Crystals of three elements with a chosen formation energy

Question: which of 10 crystals of three elements has a formation energy of -0.5375 eV/atom, within 0.0500 eV/atom? The formation energy is calculated with BLYP+D3 in SIESTA 5.4.2, one candidate at a time.

The mean atomic mass of each candidate is already known:

```
candidate,structure,mean atomic mass (u)
Al2InBi3,P3m1,132.62
Si2GeO6,C2,24.98
ZnCd2Te3,Cm,112.17
GaInAs2,P3m1,83.60
GaInN2,P3m1,53.14
MgGeSb2,Pna2_1,85.11
MgGeP2,Pna2_1,39.72
MgGeN2,Pna2_1,31.24
ZnCdCl4,C2/m,53.27
MgGeAs2,Pna2_1,61.69
```

For crystals of three elements, a higher mean atomic mass mostly goes with a higher formation energy. We use this to pick the next candidate.

First candidate: GaInAs2, giving -0.3697 eV/atom.

The last result is too high. So a crystal with a lower mean atomic mass is next: MgGeAs2, with 61.69 u. It gives -0.4515 eV/atom.

A straight line through the last two results puts the target at a mean atomic mass of about 38.66 u. Of the candidates left, MgGeP2 comes nearest, at 39.72 u. It gives -0.5181 eV/atom.

This is the crystal that was sought.